**Finding the wanted Debye temperature among crystals that contain silicon**

Goal: among 15 crystals that contain silicon, one with a Debye temperature of 321.4 K, within 20.0 K. The Debye temperature is calculated per candidate with LDA in VASP 6.6.1. For each candidate the mean nearest-neighbour distance is already known from previous calculations, as shown below.

```
candidate	mean nearest-neighbour distance (Å)
TiSi2C3 (I-4m2)	1.905
SiC (zinc blende)	1.879
SiPbO4 (Cmmm)	1.844
HfSiO4 (Cmmm)	1.836
MgSiO3 (C2/m)	1.694
SiGe9 (I-4m2)	2.421
TiSiC2 (P3m1)	1.903
SnSiO4 (I-4m2)	1.822
BaSr2Al3Si3H3 (R3)	2.112
ZrMoSi2 (Pmm2)	2.617
Si2Ge3C (I-4m2)	2.218
HfPtSi (half-Heusler)	2.602
HfVSi2 (Pmmm)	2.613
Co3NiSi2 (P2_1/m)	2.269
CoSi2 (fluorite)	2.289
```

Within crystals that contain silicon, earlier results show that the Debye temperature is mostly lower when the mean nearest-neighbour distance is larger. Candidates are chosen with this in mind.

For Si2Ge3C, the first candidate, the calculation gives 487.6 K. The result exceeds the target. We pick a crystal with a larger mean nearest-neighbour distance, SiGe9 at 2.421 Å, and obtain 377.5 K. A straight line through the last two results puts the target at a mean nearest-neighbour distance of about 2.524 Å. Of those left, HfPtSi comes nearest (2.602 Å), and it gives 309.2 K. This crystal meets the target of 321.4 K, and the search stops here.